At which pressure does the density of BaSe (rock salt) reach 4.980 g/cm³, within 0.009 g/cm³? This is answered here by calculations with r2SCAN in GPAW. For this question, results exist at 0, 0.5, 1 and 1.5 GPa only.

A first calculation at 0 GPa yields 4.865 g/cm³. The value so far is too low. Since pressure raises the density, the next setting to try is 1 GPa, which gives 4.986 g/cm³. Since this lies within the tolerance, the search is finished. If one interpolates between the calculated points, 4.980 g/cm³ itself would be reached near 0.950 GPa.